# Searching among crystals that contain yttrium for a prescribed transverse speed of sound

Among 10 crystals that contain yttrium, a crystal with a transverse speed of sound of 1.23 km/s within 0.09 km/s is sought. The candidates are calculated one after another with PBE in the unnamed plane-wave code. For all candidates the mean atomic mass is available beforehand, as given below.

```
candidate  structure  mean atomic mass (u)
Y2InPb5       I4/mmm                   166
Y2HfGeO7          Cm                    49
Y2SiGeO7          Cm                    36
Y2Sc3GaN6         R3                    39
YGa3O6            R3                    39
Y3In2N5         R-3m                    57
Y2Si2O7         C2/m                    31
YSc3GaN5         R3m                    36
KYS2            R-3m                    48
CsYWMoO8        P3m1                    52
```

The choice of candidates was guided by earlier results for crystals that contain yttrium, according to which those with a higher mean atomic mass mostly show a lower transverse speed of sound. Calculation of Y3In2N5 as the first candidate yields 3.49 km/s. The value is too high, and Y2InPb5, having a higher mean atomic mass of 166 u, is therefore examined. It gives 1.21 km/s. This crystal meets the target within the tolerance and is thus the one being looked for.